**Searching among point defects in crystals that contain zinc for a given maximum gap near the Fermi level**

The task is to find, among 9 point defects in crystals that contain zinc, a crystal whose maximum gap near the Fermi level is 1.065 eV to within 0.050 eV. Each candidate is calculated in turn with PBEsol, using the unnamed plane-wave code.

The following table shows the distance to the site's neighbours for each candidate, as obtained in earlier calculations.

```
candidate    crystal structure                      defect  mean distance to neighbours (Å)
Mg7ZnS8                   Cmmm  Ag-doped, cell of 48 atoms                            2.617
ZnGeO3                     R-3  Sb-doped, cell of 40 atoms                            2.058
Zn3CdTe4                    Pm                    8.33% Al                            2.665
ZnSiO3                    Imm2                     8.33% N                            1.806
MgZn2Hg2Te5              I-4m2  Al-doped, cell of 50 atoms                            2.657
Mg2Zn4Te3S3                 Cm  Au-doped, cell of 36 atoms                            2.677
Mg2Zn3S5                   R3m                      20% Br                            2.764
ZnSiN2                   I-42d  Cu-doped, cell of 40 atoms                            2.021
Mg3Zn3SeS5                P3m1  Hg-doped, cell of 36 atoms                            2.587
```

For point defects in crystals that contain zinc, earlier results suggest that a larger distance to the site's neighbours mostly goes with a smaller maximum gap near the Fermi level. This trend helps us decide which candidate to try next.

We begin the search with Al-doped MgZn2Hg2Te5, obtaining a maximum gap near the Fermi level of 0.246 eV. That falls short of the target, so we move to Sb-doped ZnGeO3, which has a smaller distance to the site's neighbours of 2.058 Å. The calculation gives 1.920 eV. Too high. A crystal with a larger distance to the site's neighbours should bring us closer, so we try Hg-doped Mg3Zn3SeS5 with 2.587 Å, which gives 1.381 eV. Since we are above the target, the next candidate should have a larger distance to the site's neighbours. We choose Ag-doped Mg7ZnS8, whose distance to the site's neighbours is 2.617 Å, and get 1.340 eV. We were looking for a crystal that meets the target of 1.065 eV, and four runs have not produced one. Following the rule that guided the search and taking the results so far into account, such a crystal would need a distance to the site's neighbours somewhere between 2.617 Å and 2.657 Å. None of the candidates still untried lies in that range, so the search closes here, with the 1.340 eV of Ag-doped Mg7ZnS8 as the closest result.